Finding the biaxial strain in the (10-10) plane that gives SiO2 (P6_222) a chosen minimum direct gap

Which biaxial strain in the (10-10) plane gives SiO2 (P6_222) a minimum direct gap of 9.577 eV? A result within 0.050 eV counts as a hit. Runs are made with GLLB-SC in GPAW. Before these calculations, all structures were relaxed with PBEsol. Only a fixed set of settings is available. These are -3, -1.5, 0, +1.5 and +3 %.

The first setting tried is +3 %. It yields 9.428 eV. The first run sits at one end of the available settings. Its value is too low. Settings on one side remain to be tried. Next comes 0 %, with a result of 9.851 eV. Draw a straight line through the last two results. It meets the target near +1.9 %. The closest setting we can use is +1.5 %, which gives 9.678 eV. The settings +1.5 % and +3 % sit next to each other, and 9.577 eV lies between their results. The tolerance is not met by either. The nearest result is 9.678 eV, from +1.5 %. A straight line through both results crosses 9.577 eV at about +2.1 %.